**Screening crystals of space group P-6m2 that contain fluorine by band gap**

Question: which of 14 crystals of space group P-6m2 that contain fluorine has a band gap of 4.206 eV, within 0.200 eV? We calculate the band gap one candidate at a time, using PBEsol in VASP 6.6.1. The mean atomic mass is already known for every candidate. It is listed below.

```
candidate,mean atomic mass (u)
RbZnCO3F,32.8
Mg2ScSe3F,49.9
CsCdCO3F,46.3
KSrGeO3F,38.0
Sc2Cl3F3,31.7
KSrCO3F,29.4
MgZnPF,34.9
ScNi2Se3F,59.8
HfGaP2F,65.8
KSrSiO3F,31.7
RbHgCO3F,52.2
HfGaN2F,59.0
ScHg2Se3F,100.3
Y2Cl3F3,42.6
```

We pick candidates using earlier results for crystals of space group P-6m2 that contain fluorine. In that group, a higher mean atomic mass mostly means a smaller band gap.

Candidate 1 is HfGaP2F. It gives 0.000 eV. The value falls short. KSrCO3F has a lower mean atomic mass, namely 29.4 u. We calculate it and get 4.158 eV. This crystal matches the target within the tolerance. The search is done.